This section searches 10 sheets that contain hafnium for an ionisation energy of 5.8 eV, within 0.1 eV. Calculations are done individually with GPAW, using r2SCAN. Geometry relaxation had been carried out with PBE+D3(BJ) and was not repeated here.

Values of band gap for each candidate, from earlier calculations, are listed below.

```
candidate	form	band gap (eV)
HfTeS	turned 180°, S over Hf	0.17
ZrHfS4	single layer	1.43
HfSn3Se8	single layer	0.33
HfS2	3 layers	1.43
HfO2	single layer	5.42
HfSe2	3 layers	0.72
Hf2TiS6	single layer	0.82
HfSnSe4	single layer	0.90
Hf3Te2SeS3	single layer	0.39
Hf2TiSe6	single layer	0.32
```

For sheets that contain hafnium, earlier results indicate that a larger band gap mostly goes with a higher ionisation energy. The next candidate is chosen on this basis.

HfTeS is calculated first and gives 5.5 eV. Below target. Next is HfSe2, with a larger band gap (0.72 eV). Result: 5.8 eV. This is the required crystal. The search is complete after two runs.